We looked for a defect formation energy of 2.2 eV, within 0.2 eV, among 13 gallium vacancies. One candidate at a time was calculated with PBE in VASP.

The table below lists the outward shift of the neighbours of each candidate, taken from earlier calculations.

| candidate | crystal structure | defect | mean outward shift of neighbours (Å) |
|---|---|---|---|
| GaN | wurtzite | Ga vacancy, +4.5% biaxial strain in the (0001) plane, cell of 35 atoms | 0.280 |
| AlGaInN3 | P3m1 | Ga vacancy, −1.5% biaxial strain in the (0001) plane, cell of 23 atoms | 0.201 |
| GaAlAs2 | R3m | Ga vacancy, cell of 27 atoms | −0.190 |
| Al3GaSb2P2 | P-4m2 | Ga vacancy, cell of 31 atoms | −0.379 |
| Al2Ga5As5P2 | R3m | Ga vacancy (site 5 of 5), cell of 41 atoms | −0.077 |
| MgAlGaO4 | R3m | Ga vacancy, cell of 27 atoms | 0.089 |
| AlGa2As2P | I-4m2 | Ga vacancy, cell of 29 atoms | −0.159 |
| LaGa2BiO6 | R3 | Ga vacancy (site 2 of 2), cell of 29 atoms | 0.199 |
| CaGa2Sb2 | R-3m | Ga vacancy, cell of 34 atoms | −0.507 |
| GaP | I-4m2 | Ga vacancy, +1.2% biaxial strain in the (001) plane, cell of 31 atoms | −0.066 |
| AlGa3AsP3 | R3m | Ga vacancy (site 3 of 3), cell of 31 atoms | −0.042 |
| Al2GaBN4 | Aem2 | Ga vacancy, cell of 31 atoms | 0.137 |
| Ga5As3P2 | I-4m2 | Ga vacancy (next to 4 P), cell of 29 atoms | −0.055 |

Earlier results for gallium vacancies show that those with a larger outward shift of the neighbours mostly have a higher defect formation energy. This trend guides the choice of candidates. The first calculation, for the Ga vacancy in Al2GaBN4, gave 5.9 eV. The last result exceeded the target. We therefore moved to a smaller outward shift of the neighbours and calculated the Ga vacancy in GaAlAs2 (−0.190 Å), obtaining 3.5 eV. From the last two results, a linear estimate puts the target at an outward shift of the neighbours of roughly −0.367 Å. Among those left, the Ga vacancy in Al3GaSb2P2 is nearest with −0.379 Å. It yielded 1.6 eV. After three runs, no candidate met the search criterion. The values obtained, together with the selection rule, place the outward shift of the neighbours of the sought crystal between −0.379 Å and −0.190 Å. No remaining untested crystal has an outward shift of the neighbours in that range. The nearest value, 1.6 eV, was obtained for the Ga vacancy in Al3GaSb2P2.